**Band gap of ZrCl4 (P2/c) as a function of pressure**

Task: find the pressure that brings the band gap of ZrCl4 (P2/c) to 4.412 eV (tolerance 0.030 eV). Method: HSE06, program: Quantum ESPRESSO. Before these calculations, the structures were relaxed with r2SCAN+D3(BJ). Only the following settings are available for calculation: 0, 1.5, 3 and 6 GPa.

The search begins at 0 GPa, where the value is 4.789 eV. The first run, made at the end of the available range, gave too high a value. This leaves the settings on one side only. Of these, 1.5 GPa is next, and it yields 4.578 eV. Fitting a straight line to the last two runs gives roughly 2.7 GPa. The closest setting is 3 GPa, where the value is 4.426 eV. The deviation from the target 4.412 eV is within the tolerance. The search ends here.

The runs described above are listed below in the order in which they were made.

| pressure (GPa) | band gap (eV) |
|---|---|
| 0 | 4.789 |
| 1.5 | 4.578 |
| 3 | 4.426 |